### Finding the share of Sn replaced by Ti that gives SnO2 (I4_1/amd) the wanted longitudinal speed of sound

Goal: find the share of Sn replaced by Ti at which the longitudinal speed of sound of SnO2 (I4_1/amd) is 6.264 km/s, give or take 0.100 km/s. The calculations are done with PBE in the unnamed code. The available settings are 0, 25, 50, 75 and 100 %, and no others can be run.

We start at 75 % and get 7.348 km/s. The value is too high, but one run does not show the direction. We try 100 % next and get 8.207 km/s.

The last two runs, joined by a straight line, point to about 43 %. So we take 50 %, the closest available setting, which gives 6.784 km/s. A linear estimate from the last two runs gives about 32 %. The nearest setting we can use is 25 %, and it gives 6.312 km/s. This is close enough to the target of 6.264 km/s, which ends the search after four runs.